This section identifies which of 8 crystals of space group P4/mmm that contain selenium has a density of 6.0 g/cm³, within 0.2 g/cm³. The density is calculated for one candidate at a time with r2SCAN in VASP. The following table gives the known mean atomic mass of every candidate.

```
candidate,mean atomic mass (u)
Cd2SeS,83.96
K4TeSe,60.49
K4SeS,44.57
Ba2SeS,96.42
Pb4TeSe2S,143.30
Pb4Te2SeS,149.38
CdGeSe2,85.75
ZnHgSeS,94.25
```

In earlier work on crystals of space group P4/mmm that contain selenium, crystals with a higher mean atomic mass were mostly found to have a higher density. The search uses this tendency to select candidates. The initial calculation, for K4TeSe, yields 2.4 g/cm³. As the result falls short of the target, the next candidate has a higher mean atomic mass. This is ZnHgSeS, at 94.25 u, which gives 7.8 g/cm³. Following a straight line through the two most recent results leads to a mean atomic mass near 83.00 u. The next candidate is therefore Cd2SeS, at 83.96 u, giving 6.4 g/cm³. The search ended without a match. The results so far and the rule that guided the search place the wanted crystal at a mean atomic mass between 60.49 u and 83.96 u, but none of the untried candidates lies in that range. The closest result was that of Cd2SeS, at 6.4 g/cm³.